To find the thickness of a film with (11-20) faces that gives Al2PN (P3m1) an ionisation energy of 5.369 eV within 0.030 eV, I ran a series of PBEsol calculations with VASP 6.6.1. Only a fixed set of settings could be run, namely 3.5, 5.2, 6.9 and 8.6 Å.

I began at 3.5 Å, which gave 5.764 eV.
Since the first result, taken at the outermost setting, was too high, only one direction was left to explore. The next run used 6.9 Å and returned 5.302 eV.
Because the target lies between the results for 3.5 Å and 6.9 Å, the next setting was 5.2 Å, giving 5.378 eV.
The result meets the target of 5.369 eV within the tolerance, which ended the search after three runs.